### Matching a target elastic constant C13 among crystals that contain silver

The target was an elastic constant C13 of 79.30 GPa, within 2.00 GPa, among 12 crystals that contain silver. Each candidate was calculated separately with SevenNet-0 in SevenNet. The following table gives the formation energy of the candidates, as found in earlier calculations.

```json
[
  {"candidate": "Ag3AsO3 (R3c)", "formation energy (eV/atom)": -0.5568},
  {"candidate": "Cu3AgO2 (R-3m)", "formation energy (eV/atom)": -0.3767},
  {"candidate": "PrAl2Ag2 (P4/nmm)", "formation energy (eV/atom)": -0.3547},
  {"candidate": "Ti2Cu3Ag (P3m1)", "formation energy (eV/atom)": 0.0771},
  {"candidate": "SrMnAgAs2 (I-4m2)", "formation energy (eV/atom)": -0.4876},
  {"candidate": "NiCu2Ag (P4/mmm)", "formation energy (eV/atom)": 0.1489},
  {"candidate": "InAg3O2 (R-3m)", "formation energy (eV/atom)": -0.2482},
  {"candidate": "ZnAgAsO4 (I-4)", "formation energy (eV/atom)": -1.1062},
  {"candidate": "LiTaNbAgO6 (R3)", "formation energy (eV/atom)": -2.2500},
  {"candidate": "TiAl2Ag (P4/mmm)", "formation energy (eV/atom)": -0.2739},
  {"candidate": "ScAgF4 (R-3m)", "formation energy (eV/atom)": -2.8846},
  {"candidate": "Na2Ag2TeSe (P4/nmm)", "formation energy (eV/atom)": -0.5957}
]
```

For crystals that contain silver, earlier results showed that the elastic constant C13 was mostly higher where the formation energy was higher. The search made use of this. Calculation began with Na2Ag2TeSe, whose elastic constant C13 came out at 22.44 GPa. Since the value was below the target, the search moved to a higher formation energy with NiCu2Ag, at 0.1489 eV/atom, which gave 121.99 GPa. From the last two results, a straight line gave a formation energy of roughly -0.1704 eV/atom for the target. InAg3O2, with -0.2482 eV/atom, was nearest among those left and gave 54.41 GPa. The value lay below the target. Ti2Cu3Ag, with a higher formation energy of 0.0771 eV/atom, was calculated next and gave 80.13 GPa. With this result, the crystal that had been sought was found after four runs.